# Data for crystals of three elements: locating a given mean nearest-neighbour distance

Which of 10 crystals of three elements has a mean nearest-neighbour distance of 2.092 Å, within 0.030 Å? To answer this, the mean nearest-neighbour distance is calculated for one candidate at a time with PET-OMat-S in UPET.

The table below gives the known mean atomic mass of each candidate.

| candidate | structure | mean atomic mass (u) |
|---|---|---|
| ScB2P3 | Cmcm | 26.6 |
| Ga3AlN4 | Pm | 36.5 |
| CaHF | P4/nmm | 20.0 |
| TaVN | P4/nmm | 82.0 |
| TiTaMo4 | Amm2 | 102.1 |
| Rb4MoSe4 | P-43m | 83.7 |
| MnSnO3 | R-3 | 44.3 |
| ZrSbH3 | Cmcm | 43.2 |
| VW2Si6 | Immm | 65.2 |
| ZrTaSi2 | P2_1/m | 82.1 |

Among crystals of three elements, a higher mean atomic mass has mostly gone with a larger mean nearest-neighbour distance in earlier results, and the choice of candidates is guided by this.

Beginning with TiTaMo4, the result is 2.719 Å. Since the result exceeds the target, MnSnO3 is chosen next for its lower mean atomic mass of 44.3 u. Its value is 2.091 Å. This crystal matches the target within the tolerance and is the one sought.